Among 10 crystals of space group P3m1 that contain sulfur, which one reaches a transverse speed of sound of 1.86 km/s within 0.03 km/s? The transverse speed of sound is calculated for a single candidate at a time, using PET-OMAD-S in UPET.

Earlier calculations provide the mean nearest-neighbour distance of every candidate. We collect them in the following table.

```
candidate,mean nearest-neighbour distance (Å)
Mg4TeSe2S,2.55
Cd4TeSe2S,2.62
Hg4TeSe2S,2.63
MgZnCdS3,2.40
AgGaS2,2.43
BeCdSeS,2.26
Mg3CdTeS3,2.50
Zn3Hg3Se5S,2.49
Zn4TeSe2S,2.42
CdSn2Se2S,2.85
```

Earlier results for crystals of space group P3m1 that contain sulfur show that those with a larger mean nearest-neighbour distance mostly have a lower transverse speed of sound, and we use this to guide the choice. For the first candidate, BeCdSeS, the calculation gives 2.34 km/s. The result is above the target, so we pick a crystal with a larger mean nearest-neighbour distance. Mg3CdTeS3, at 2.50 Å, gives 2.12 km/s. From the last two results, a straight line reaches the target at a mean nearest-neighbour distance of about 2.78 Å. We take CdSn2Se2S (2.85 Å), the nearest remaining candidate, and get 1.84 km/s. The value agrees with the target within the tolerance, and the search is complete after three runs.